The aim is to find the biaxial strain in the (001) plane at which AlGaInN3 (Cm) has a band gap of 1.378 eV, to within 0.010 eV. The runs use RPBE in SIESTA. The geometries were taken from an earlier relaxation with PBEsol. Only the settings -1.5, 0, +1.5 and +3 % are available, so the search is limited to these values.

At 0 %, the first result is 1.399 eV.

Too high so far. To learn which way to move, we add a run at +1.5 %, which gives 1.348 eV. The search stops here. The results for 0 % and +1.5 %, adjacent settings, enclose the target of 1.378 eV, but neither is close enough. We record 0 %, with 1.399 eV, as the closest, and estimate by linear interpolation that the target would be reached at about +0.6 %.